Among 12 crystals of space group Ima2, which one has a transverse speed of sound of 4.412 km/s, within 0.080 km/s? I find out with MACE-MPA-0 calculations in MACE 0.3.16, one crystal at a time.

From earlier calculations I already know the volume per atom of every candidate:

| candidate | volume per atom (Å³) |
|---|---|
| ZrTaSi | 17.7 |
| FeSiPb | 17.3 |
| CoNiB | 8.7 |
| TiCoMo | 14.1 |
| In2AsP | 28.1 |
| CoPtB | 10.6 |
| BaSrI2O | 35.2 |
| FeNiB | 8.9 |
| HfTaSi | 17.4 |
| CoPdB | 10.3 |
| TiTaSi | 15.8 |
| FeCoB | 8.8 |

I choose the candidates using a trend from earlier results: among crystals of space group Ima2, the transverse speed of sound is mostly lower where the volume per atom is larger.

1. For TiTaSi, the first candidate, I get a transverse speed of sound of 3.241 km/s.
2. I need a higher value, so I go to a crystal with a smaller volume per atom. For FeCoB, with 8.8 Å³, I get 4.360 km/s.

With this result I have found the crystal I was looking for.